# Finding a crystal with a given density among crystals that contain zirconium

Among 14 crystals that contain zirconium, one with a density of 7.92 g/cm³ to within 0.20 g/cm³ was sought. Candidates were calculated one at a time with r2SCAN in VASP 6.6.1.

The table that follows gives the mean atomic mass of each candidate, known in advance.

```
candidate	mean atomic mass (u)
BaZrTiSnO6 (P4mm)	49.11
Zr3HfC3N (R3m)	62.78
ZrHf4CN4 (Imm2)	87.32
ZrHf3AsC3 (Pmmm)	92.21
Ba2ZrSnO6 (Fm-3m)	58.06
Sr3ZrSn2O9 (P4/mmm)	49.03
SrCaZr2O6 (Fm-3m)	40.61
ZrNb3C2N2 (Pm)	52.75
ZrTiO4 (R-3m)	33.85
Zr5HfN4 (Pm)	69.06
Ba3ZrNb2O9 (P4/mmm)	55.53
ZrIn2S2N2 (P-6m2)	59.00
Zr2TiGe (Heusler)	75.74
ZrTi3O8 (I-42m)	30.23
```

In earlier results for crystals that contain zirconium, a higher mean atomic mass usually came with a higher density. Candidates were selected with this in mind.

First in line is ZrIn2S2N2, yielding 5.49 g/cm³. Since the value is below the target, the next choice is ZrHf4CN4, whose mean atomic mass is higher at 87.32 u. The result is 12.29 g/cm³. A straight line through the last two results puts the target at a mean atomic mass of about 69.12 u. Of the remaining candidates, Zr5HfN4 comes nearest (69.06 u) and gives 7.95 g/cm³. Thus Zr5HfN4 is the crystal sought, with 7.95 g/cm³, found in three runs.